Among 11 crystals of two elements, a crystal with a refractive index of 1.78, within 0.04, was sought. Candidates were calculated one after another using PBEsol in VASP 6.6.1. Earlier calculations had already given minimum direct gap for every candidate. These values are listed below.

\begin{tabular}{lrr}
\hline
candidate & structure & minimum direct gap (eV) \\
\hline
B6O & R-3m & 1.8 \\
SiC3 & P-4m2 & 1.6 \\
ThO2 & Pnma & 3.4 \\
SrSe2 & I4/mcm & 1.4 \\
BeSe & zinc blende & 4.3 \\
CO2 & C222\_1 & 6.9 \\
CaS & rock salt & 3.0 \\
NaO & P-62m & 2.3 \\
BaCl2 & fluorite & 5.5 \\
Lu2O3 & P6/mmm & 2.3 \\
BeF2 & P6\_222 & 8.2 \\
\hline
\end{tabular}

The choice was guided by earlier results for crystals of two elements: in most of them, a larger minimum direct gap came with a lower refractive index. The search began with BeSe, whose refractive index came out as 2.47. Since the last result exceeded the target, BeF2 was tried next, as its minimum direct gap of 8.2 eV was larger. It gave 1.33. The last two results, joined by a straight line, suggested a minimum direct gap of about 6.7 eV. The next run was therefore for CO2, at 6.9 eV, and gave 1.80. Its result lay close enough to the target of 1.78, so this was the crystal that was looked for.